# Locating the pressure at which NiPd3Ge4 (Pm) reaches a target volume per atom

We search for the pressure at which the volume per atom of NiPd3Ge4 (Pm) reaches 15.16 Å³ within 0.04 Å³, using PBEsol calculations in GPAW 26.7.0. The available settings are limited to 0, 2.5, 5, 7.5 and 10 GPa.

We start at 5 GPa and obtain 14.71 Å³. We know that pressure lowers the volume per atom. As the present value is too low, the search continues with 2.5 GPa and obtains 14.94 Å³. A straight line through the last two runs reaches the target at about 0.1 GPa. The nearest available setting is 0 GPa, which gives 15.18 Å³. This value is within the tolerance, which ends the search.